## Step by step: setting the mean nearest-neighbour distance of BaS (rock salt) with the pressure

We look for the pressure at which BaS (rock salt) has a mean nearest-neighbour distance of 3.06 Å. A result within 0.01 Å of this counts as a match. All runs use PET-OMAD-S in UPET. The settings available to us are limited to 0, 1.5, 3 and 6 GPa, so the search has to stay within these values.

To start, we run the calculation at 0 GPa. It gives 3.17 Å.

At this point the result is too high. Here a basic fact helps us: pressure usually brings the atoms closer together. Following it, we choose 3 GPa for the next run and obtain 3.11 Å.

If we draw a straight line through the last two results, it meets the target at roughly 5.5 GPa. We take the closest available setting, 6 GPa, and get 3.06 Å.

That result lies within the tolerance, and we can stop here. The search took three runs.